A search was made for the biaxial strain in the (001) plane at which the volume per atom of PbSe (rock salt) equals 28.864 Å³ to within 0.100 Å³, using PBE+rVV10L as implemented in VASP. Calculations are available only at -2, -1, 0, +1 and +2 %, so the search is confined to these settings.

The value obtained at 0 %, the starting point, is 29.426 Å³. It is known that stretching a crystal usually gives it more volume. As the result so far was too high, the search continued with -1 %, yielding 28.892 Å³. This lies within the tolerance, and the search ended there.